At which strain along [110] under uniaxial stress does the density of SrHfO3 (I4/mcm) come to 8.003 g/cm³, within 0.008 g/cm³? Calculations with LDA in SIESTA 5.4.2 answer this. The available settings are limited to -1.5, -0.75, 0, +0.75 and +1.5 %, and no runs are possible between or beyond them.

The search begins at +0.75 %. The result is 7.922 g/cm³. The value so far is too low. Since stretching a crystal usually lowers its density, the next run moves to -0.75 %, which gives 8.000 g/cm³. That result is close enough to 8.003 g/cm³, and the search stops.